Sought is the crystal among 8 crystals of space group Cm with a Young's modulus of 105.2 GPa, within 9.0 GPa. The Young's modulus is calculated one candidate at a time with PET-OMAD-S+D3(BJ) in UPET 0.3.1. The formation energy of each candidate is known from earlier calculations and is listed below.

```
candidate	formation energy (eV/atom)
AlGa7As5P3	-0.3138
Sc2AlGaN4	-1.4853
Al3GaIn2As3P3	-0.3036
YSc3InN5	-1.6933
ScAl4InN6	-1.3091
AlGaInP3	-0.3285
In8Se5S3	-0.4861
W5Se4S6	-0.8384
```

Among crystals of space group Cm, a higher formation energy has mostly been found together with a lower Young's modulus in earlier calculations, and the search is guided accordingly. Al3GaIn2As3P3 is calculated first, giving 87.9 GPa. Since the value is too low, AlGaInP3 is calculated next for its lower formation energy of -0.3285 eV/atom. The result is 96.6 GPa. This crystal is therefore the one that was sought, and the search ends.